Which of 14 crystals that contain lead has an elastic constant C12 of 42 GPa, within 6 GPa? We calculate the elastic constant C12 one candidate at a time with LDA in VASP.

Earlier calculations give the mean nearest-neighbour distance for every candidate, as the following table shows.

<table>
<tr><th>candidate</th><th>mean nearest-neighbour distance (Å)</th></tr>
<tr><td>PbZrO3 (cubic perovskite)</td><td>2.227</td></tr>
<tr><td>SnPbBi2O6 (R3)</td><td>2.167</td></tr>
<tr><td>CsPbBr2Cl (P4/mmm)</td><td>3.063</td></tr>
<tr><td>PbGeO3 (cubic perovskite)</td><td>2.062</td></tr>
<tr><td>Pt3Pb (Cu3Au type)</td><td>2.862</td></tr>
<tr><td>SiPbS4 (P-4m2)</td><td>2.339</td></tr>
<tr><td>Sr2ZrPbO6 (P4/mmm)</td><td>2.225</td></tr>
<tr><td>Ca2ZrPbO6 (P4/mmm)</td><td>2.209</td></tr>
<tr><td>CdPbTeSe (R3m)</td><td>2.919</td></tr>
<tr><td>Si7PbC8 (P3m1)</td><td>1.889</td></tr>
<tr><td>BaHf2PbO6 (P4/mmm)</td><td>2.215</td></tr>
<tr><td>Pb2SeS (R-3m)</td><td>2.956</td></tr>
<tr><td>LiPbBi (half-Heusler)</td><td>3.126</td></tr>
<tr><td>TiSnPb2O6 (P4/mmm)</td><td>2.114</td></tr>
</table>

Earlier results for crystals that contain lead show that those with a larger mean nearest-neighbour distance mostly have a lower elastic constant C12. We use this to guide the choice. The first candidate is Pt3Pb, and its elastic constant C12 comes out as 196 GPa. The result is too high. Next comes LiPbBi, whose mean nearest-neighbour distance is larger at 3.126 Å, and it yields 34 GPa. A straight line through the last two results puts the target at a mean nearest-neighbour distance of about 3.113 Å. Of the crystals left, CsPbBr2Cl comes nearest, with 3.063 Å. It gives 7 GPa. The result for CsPbBr2Cl moves away from the target, against the rule of thumb, so the mean nearest-neighbour distance does not decide everything. We need a higher result, so we take CdPbTeSe, with a smaller mean nearest-neighbour distance of 2.919 Å. The calculation gives 44 GPa. This is the crystal we look for, and no further candidates are needed.